The question here is at which strain along [001] under uniaxial stress the Fermi velocity of VWN2 (Pmm2) reaches 3.78 ×10⁵ m/s, within 0.01 ×10⁵ m/s. Calculations with PBE in SIESTA 5.4.2 are used to answer it. Only the settings -2.4, -1.6, -0.8 and 0 % can be used for the calculations.

We start at −1.6 %, which gives 3.90 ×10⁵ m/s. That is above the target, but one point does not tell which way to go. A run at −2.4 % gives 3.95 ×10⁵ m/s.

A linear estimate from the last two runs puts the target at about +0.32 %. We run the nearest available setting, 0 %, and get 3.78 ×10⁵ m/s. With this result inside the tolerance, the search for 3.78 ×10⁵ m/s is complete after three runs.

For reference, all runs are collected in the following table in the order they were made.

```
strain (%),mean Fermi velocity (×10⁵ m/s)
-1.6,3.90
-2.4,3.95
0,3.78
```